At which biaxial strain in the (001) plane does the minimum direct gap of CaF2 (fluorite) reach 7.13 eV, within 0.02 eV? Calculations with PBEsol in CP2K 2026.2 answer this. All calculations used structures relaxed earlier with PBE. The settings open to calculation are -1, -0.5, 0, +0.5 and +1 %, and no others.

At -0.5 % the result is 7.21 eV.

Too high. With one run the direction is unknown, so a second run is made at +0.5 %: 7.10 eV.

By a straight line through the last two runs, the target lies near +0.23 %. At 0 %, the nearest available setting, the result is 7.18 eV.

No available setting gives 7.13 eV within the tolerance. It falls between the results for 0 % and +0.5 %, and the closer of these is +0.5 %, with 7.10 eV. Linear interpolation suggests about +0.31 %.